We want the biaxial strain in the (0001) plane at which Ga3InSe3S (P3m1) has a minimum direct gap of 0.352 eV, give or take 0.020 eV. I used LDA in GPAW to find it. The structures were not relaxed with the method used here. That step was done with r2SCAN+D3(BJ). The runs are limited to -1, 0, +1 and +2 %.

At 0 %, the first result is 0.517 eV. This is too high. I needed a second point to see the direction. At −1 % I get 0.709 eV. A linear estimate through the last two runs points to about +0.9 %. +1 % is the nearest setting available, and it gives 0.342 eV. This one is within the tolerance. The search is finished.